**Which of the point defects in crystals that contain selenium has the change in volume per atom we want**

Among 15 point defects in crystals that contain selenium, I searched for one with a change in volume per atom of 1.935 %, within 0.100 %. The calculations used PBE+D3(BJ) in CP2K, one candidate per run.

From earlier calculations we have the distance to the site's neighbours for each candidate:

| candidate | crystal structure | defect | mean distance to neighbours (Å) |
|---|---|---|---|
| Sb2Te2Se | R-3m | 25% I | 3.22 |
| SnSeS | P6_3mc | Sb-doped, +1.6% biaxial strain in the (0001) plane, cell of 24 atoms | 2.73 |
| Bi4SeS | P-3m1 | Te-doped, cell of 36 atoms | 3.12 |
| Sb2TeSe2 | R3m | 14.3% Bi, +2% biaxial strain in the (0001) plane | 3.02 |
| CuSe2 | Pa-3 | 12.5% S | 2.41 |
| Cd4TeSe2S | P3m1 | Hg-doped, cell of 32 atoms | 2.66 |
| Zn4Se3S | Cm | 16.7% As | 2.42 |
| Se | P3_121 | I-doped, cell of 27 atoms | 2.87 |
| MgHgSe2 | P-4m2 | Sb-doped, cell of 32 atoms | 2.75 |
| Sb4Te5Se | R-3m | Pb-doped, cell of 30 atoms | 3.11 |
| In2CdSe4 | Aem2 | 12.5% Sn | 2.72 |
| RbSr3AsSe2 | P4/mmm | Te-doped, cell of 28 atoms | 3.34 |
| Cd3Se2S | P-3m1 | Ga-doped, cell of 24 atoms | 2.73 |
| BiSbSe3 | Pnma | 12.5% Sn | 3.02 |
| In2TeSe | R3m | I-doped, cell of 28 atoms | 3.06 |

Among point defects in crystals that contain selenium, a larger distance to the site's neighbours mostly goes with a larger change in volume per atom. That is what earlier results show. It guided my choice here. The search began with Sb-doped MgHgSe2. That gives 1.293 %. Too low, so I picked I-doped Se, whose distance to the site's neighbours is larger at 2.87 Å. Its result is 1.989 %. This is the one. The search among the crystals stops here.